## HfIn3N4 (Pm-3m): the biaxial strain in the (110) plane required for a prescribed density

To determine at which biaxial strain in the (110) plane the density of HfIn3N4 (Pm-3m) comes to 9.266 g/cm³ (within 0.010 g/cm³), we performed a series of r2SCAN calculations with the unnamed plane-wave code. Runs can be carried out only at -0.8, 0, +0.8 and +1.6 %, with no intermediate settings.

At 0 %, the initial run returns 9.415 g/cm³. With the current value too high, the choice of the next setting follows from the fact that stretching a crystal usually lowers its density. Accordingly, +0.8 % is calculated next and yields 9.339 g/cm³. A straight line through the last two runs reaches the target at about +1.57 %. The nearest available setting is +1.6 %, which gives 9.267 g/cm³. With this result inside the tolerance, the search stops, having taken three runs in total.

A full record of these runs, arranged in the order in which they were performed, is given in the table that follows.

| strain (%) | density (g/cm³) |
|---|---|
| 0 | 9.415 |
| 0.8 | 9.339 |
| 1.6 | 9.267 |